Selection of crystals of space group Pm-3 by formation energy

Among 10 crystals of space group Pm-3, one is sought whose formation energy lies within 0.0300 eV/atom of -0.1470 eV/atom. Candidates are calculated one after the other, using PBE in Quantum ESPRESSO.

Earlier calculations give the volume per atom of each candidate. They are listed below.

<table>
<tr><th>candidate</th><th>volume per atom (Å³)</th></tr>
<tr><td>Nb6AuIr</td><td>17.56</td></tr>
<tr><td>Nb6InSn</td><td>18.89</td></tr>
<tr><td>V6AlSb</td><td>14.49</td></tr>
<tr><td>Ta6AuSb</td><td>18.30</td></tr>
<tr><td>Ta6AlSb</td><td>18.14</td></tr>
<tr><td>AlMo6Sn</td><td>16.06</td></tr>
<tr><td>V6SiAs</td><td>13.13</td></tr>
<tr><td>CaPt6PbO8</td><td>12.85</td></tr>
<tr><td>GaMo6Sb</td><td>16.00</td></tr>
<tr><td>SrCaPt6O8</td><td>12.75</td></tr>
</table>

The choice is guided by earlier results for crystals of space group Pm-3. In these, a larger volume per atom mostly comes with a higher formation energy.

First candidate: V6SiAs, with a formation energy of -0.4643 eV/atom.

The value falls short. Moving to a larger volume per atom, the next candidate is GaMo6Sb (16.00 Å³). It gives -0.0254 eV/atom.

The last two points, joined by a straight line, reach the target near a volume per atom of 15.20 Å³. V6AlSb is the nearest candidate left (14.49 Å³). It gives -0.1649 eV/atom.

That is close enough to -0.1470 eV/atom. This crystal is the one looked for.